Using PET-OMat-S in UPET 0.3.1, I look for the biaxial strain in the (11-20) plane at which Y2SO2 (P-3m1) reaches a density of 4.903 g/cm³, within 0.009 g/cm³. I can run calculations only at the following settings: -1, 0, +1 and +2 %.

At +2 %, the result is 4.726 g/cm³. My current result is too low, and stretching a crystal usually lowers its density. I therefore chose +1 % and obtained 4.785 g/cm³. A linear estimate from the two latest runs gives about -1.0 %. The closest setting I can use is -1 %. It gives 4.904 g/cm³. The value is close enough to 4.903 g/cm³, so I end the search after three runs.